# Which pressure sets the mean nearest-neighbour distance of Ta2NbVO10 (Amm2) to a given value

Question: at what pressure does the mean nearest-neighbour distance of Ta2NbVO10 (Amm2) reach 1.806 Å, within 0.001 Å? I answered this with MACE-MPA-0 calculations in MACE. There are no runs outside 0, 5, 10, 15 and 20 GPa, so intermediate settings cannot be checked.

The initial calculation at 0 GPa gives 1.843 Å.

The last value is too high, and pressure usually brings the atoms closer together. The next setting is therefore 10 GPa, with a result of 1.820 Å.

The last two runs, joined by a straight line, reach the target at roughly 16.1 GPa. At 15 GPa, the nearest possible setting, the result is 1.811 Å.

A straight line through the last two runs hits the target at about 17.8 GPa. The nearest available setting is 20 GPa, which gives 1.804 Å.

Result: no match. The neighbouring settings 15 GPa and 20 GPa straddle 1.806 Å, and neither is within the tolerance. 20 GPa is nearest, at 1.804 Å, and a linear estimate between them places the target at about 18.6 GPa.